Finding the pressure at which Al4In2Sb5N (P3m1) reached a chosen density

This search looked for the pressure that gave Al4In2Sb5N (P3m1) a density of 4.66 g/cm³, within 0.02 g/cm³. The density was calculated with MACE-MPA-0, using MACE 0.3.16. Runs were possible only at the settings 0, 1.5, 3, 4.5 and 6 GPa, so the calculations were limited to these values.

The first setting tried was 3 GPa, and the result was 4.91 g/cm³.

At this point the value was too high. From physics, pressure raises the density. Following this, 0 GPa was run next and gave 4.65 g/cm³.

The result was within the tolerance, and the search ended here after two runs.

From an interpolation between the runs, exactly 4.66 g/cm³ would be reached at about 0.12 GPa.